This search goes through 13 crystals that contain cadmium to find one with a density of states near the Fermi level of 0.486 states/eV per atom, within 0.020 states/eV per atom. The density of states near the Fermi level is calculated with TPSS in VASP, one candidate at a time. Before these calculations, the crystal structures had been relaxed with PBEsol. As a starting point, the known mean atomic mass of every candidate is listed in the table below.

| candidate | mean atomic mass (u) |
|---|---|
| Cd2TeS (R-3m) | 96.1 |
| CdCo3O4 (Pm-3m) | 44.2 |
| Al2CdCu (P-3m1) | 57.5 |
| Mg2CdCu3Sb4 (P-42m) | 83.9 |
| Cd4TeSe3 (R-3m) | 101.8 |
| Cd3Cu3P4 (P-43m) | 65.2 |
| CdSn3O4 (Pm-3m) | 66.6 |
| Mg2CdCu3P4 (P-42m) | 47.6 |
| YTlCdN2 (Pmm2) | 86.7 |
| CdCoIrSi (P4mm) | 97.9 |
| Mg2CdCu3As4 (P-42m) | 65.1 |
| Y2CdPdSn4 (P4/mmm) | 108.9 |
| CdCu3O4 (Pm-3m) | 45.9 |

For crystals that contain cadmium, earlier results show a common pattern: when the mean atomic mass is higher, the density of states near the Fermi level is mostly lower. Let's use that to pick candidates. We begin with Mg2CdCu3Sb4. Its calculated density of states near the Fermi level is 0.400 states/eV per atom. Because the result is too low, we choose Cd3Cu3P4, whose mean atomic mass of 65.2 u is lower. Its result is 0.499 states/eV per atom. Here we have found the crystal we wanted, after two runs.